# Al2AsP (R3m): setting the minimum direct gap by varying the biaxial strain in the (11-20) plane

A minimum direct gap of 2.64 eV, within 0.02 eV, is targeted for Al2AsP (R3m) by varying the biaxial strain in the (11-20) plane. All runs were made in GPAW with r2SCAN. It should be kept in mind that calculations are possible at -3.6, -2.4, -1.2 and 0 % and at no other settings.

The first run, at -3.6 %, gives 2.24 eV. The first run was made at an extreme of the available settings, and its result was too low. Only settings on one side therefore remain, so -1.2 % was tried next. This gave 2.58 eV. Moving in the same direction, a run at 0 % was made, since the last step did not go far enough. It yields 2.64 eV. This falls within the tolerance, so the search is complete after three runs.

A summary of all runs, in the order of execution, is given here.

```
strain (%),minimum direct gap (eV)
-3.6,2.24
-1.2,2.58
0,2.64
```